W3MoSe6S2 (single layer): finding the right biaxial strain in its plane for a target mean nearest-neighbour distance

Task: tune the biaxial strain in its plane until W3MoSe6S2 (single layer) has a mean nearest-neighbour distance of 2.4809 Å, within 0.0040 Å. All runs are Stillinger-Weber in LAMMPS. The available settings are limited to -3, -1.5, 0, +1.5 and +3 %, and the answer must be sought among these.

The first run, at 0 %, gives 2.4582 Å. +1.5 % is the next setting to try, since the current value is too low and stretching a crystal usually moves its atoms apart. It comes out at 2.4783 Å. That matches 2.4809 Å within the tolerance. Search finished.